For LiCoO2 (R-3m), the question is which biaxial strain in the (0001) plane gives a mean nearest-neighbour distance of 1.951 Å, to within 0.002 Å. It is answered with PBEsol calculations in Quantum ESPRESSO. The available settings are limited to -1.2, 0, +1.2 and +2.4 %.

The first run, at -1.2 %, gives 1.942 Å. Current value: too low. As stretching a crystal usually moves its atoms apart, the search turns to +1.2 %, which returns 1.962 Å.

Drawing a straight line through the last two results gives about -0.1 %, so the next run is at 0 %, the nearest setting. It gives 1.952 Å. This is within the tolerance, so the search ends.